## Exercise: choosing from crystals of four elements by band gap

Out of 11 crystals of four elements, the aim was to find one with a band gap of 3.1 eV, allowing 0.1 eV. Candidates were calculated one after another with r2SCAN in the unnamed code. Each candidate's mean nearest-neighbour distance had been calculated earlier. The values were as follows.

| candidate | mean nearest-neighbour distance (Å) |
|---|---|
| TiSiGe2N4 (I-4) | 1.9173 |
| YSc2Ga2N5 (R-3m) | 2.2159 |
| SnPb3Te2Se2 (R3m) | 3.0983 |
| Zr2HfSiO8 (Pm) | 1.9533 |
| La2SbClF2 (P4mm) | 2.7322 |
| SiGe2SnO8 (Cmm2) | 1.8456 |
| CaGaAsO (P6_3mc) | 2.1259 |
| BaNaTi2O6 (P4/mmm) | 2.1283 |
| SiGe2SnO8 (P1) | 1.7206 |
| CeYCo6B4 (P6/mmm) | 2.2092 |
| Sc2AlInO6 (P-6m2) | 1.9980 |

For crystals of four elements, earlier results indicated that a larger mean nearest-neighbour distance mostly went with a smaller band gap. We used this to choose among the candidates. For the first candidate, Zr2HfSiO8, the calculation gave 3.4 eV. Being too high, the result led to the choice of CaGaAsO, a crystal with a larger mean nearest-neighbour distance of 2.1259 Å, which yielded 2.1 eV. Drawing a straight line through the last two results, we estimated that the target lay at a mean nearest-neighbour distance of about 1.9931 Å. The closest remaining candidate was Sc2AlInO6 (1.9980 Å), which gave 3.0 eV. This crystal fell within the tolerance, so the search was complete after three runs.